A search among crystals that contain cadmium for a crystal with a given elastic constant C33

The question is which of 10 crystals that contain cadmium has an elastic constant C33 of 99 GPa, within 3 GPa. We calculate the elastic constant C33 for one candidate at a time, with vdW-DF-cx in SIESTA. The table below lists the volume per atom of each candidate, known from earlier calculations.

| candidate | structure | volume per atom (Å³) |
|---|---|---|
| In2CdSiAs4 | I-42m | 26.68 |
| Cd2HgSeS2 | P3m1 | 26.94 |
| AlCdSbSe | R3m | 29.20 |
| In2CdTe4 | I-4 | 34.61 |
| CdS | P6_3mc | 24.80 |
| CsCdSb | P4/nmm | 35.77 |
| ZnCdSe2 | P3m1 | 26.02 |
| ZnCdTe2 | P3m1 | 32.03 |
| In2CdSe4 | I-4 | 28.32 |
| CdSn2Se2S | P3m1 | 24.84 |

Earlier results for crystals that contain cadmium show that those with a larger volume per atom mostly have a lower elastic constant C33. This guides the choice of the next candidate.

The first candidate is AlCdSbSe. Its elastic constant C33 comes out as 95 GPa.

The value falls short of the target. A candidate with a smaller volume per atom is In2CdSe4 (28.32 Å³), and its result is 50 GPa.

In2CdSe4 does not follow the rule of thumb: its result lies further from the target. This shows that the volume per atom is not all that matters. The search continues. We are below the target and go to a smaller volume per atom: the calculation for CdS, with a volume per atom of 24.80 Å³, yields 99 GPa.

That meets the target of 99 GPa, so the search stops with this crystal.